Goal for GaInSbP (R3m): find the strain along [0001] under uniaxial stress at which its volume per atom reaches 27.91 Å³, within 0.02 Å³. We calculate this with rev-vdW-DF2 in CP2K. The available settings are limited to -1.6, -0.8, 0 and +0.8 %, and the answer must be sought among these.

We started at 0 % and got 28.17 Å³.

-0.8 % is the next setting to try, since the current value is too high and stretching a crystal usually gives it more volume. It comes out at 28.04 Å³.

The linear estimate says about -1.60 %. We ran the nearest available setting, -1.6 %, and got 27.91 Å³.

Close enough to 27.91 Å³, so we're done.

Below is the full list of runs described above, kept in run order.

| strain (%) | volume per atom (Å³) |
|---|---|
| 0 | 28.17 |
| -0.8 | 28.04 |
| -1.6 | 27.91 |